# Y2CdP2Br2 (R3m) and the biaxial strain in the (0001) plane needed for a target in-plane stress

This search asks which biaxial strain in the (0001) plane gives Y2CdP2Br2 (R3m) an in-plane stress of 0.94 GPa, to within 0.10 GPa. Each step is a PBE calculation in VASP. We can compute the crystal only at -1.5, -0.75, +0.75 and +1.5 %.

The first run, at +1.5 %, gives 1.17 GPa. The value so far is too high. Since more stretching needs more tensile stress, the next run moves to -0.75 %, which gives -0.63 GPa. The target sits somewhere between -0.75 % and +1.5 %. A run at +0.75 % returns 0.60 GPa. Neither +0.75 % nor +1.5 % hits the target within the tolerance, although these neighbouring settings bracket 0.94 GPa. The closest result belongs to +1.5 %, at 1.17 GPa. Drawing a straight line between the two gives an estimate of about +1.20 % for where the target lies.